We screen 8 crystals of space group F-43m for a band gap of 5.97 eV, within 0.20 eV, calculating one candidate after another with HSE06 in the unnamed code.

Each candidate's mean nearest-neighbour distance, as obtained in earlier calculations, is given in the table.

| candidate | mean nearest-neighbour distance (Å) |
|---|---|
| SiGeO4 | 1.621 |
| LiLuRhSb | 2.826 |
| LiYRhSb | 2.855 |
| HfSiO4 | 1.670 |
| TiSiO4 | 1.646 |
| LiScRhSb | 2.764 |
| SnSiO4 | 1.656 |
| SiPbO4 | 1.671 |

Among crystals of space group F-43m, a larger mean nearest-neighbour distance has mostly gone with a smaller band gap in earlier results. The search uses this as a guide.

The band gap of LiLuRhSb, the first candidate, comes out as 0.91 eV. The result is too low. Next is SiGeO4, whose mean nearest-neighbour distance is smaller (1.621 Å), giving 6.31 eV. A straight line through the last two results puts the target at a mean nearest-neighbour distance of about 1.697 Å. Of those left, SiPbO4 comes nearest (1.671 Å) and gives 3.04 eV. The value is below the target. A candidate with a smaller mean nearest-neighbour distance, TiSiO4 at 1.646 Å, gives 5.95 eV. The result is within tolerance, and the search ends with this crystal after four runs.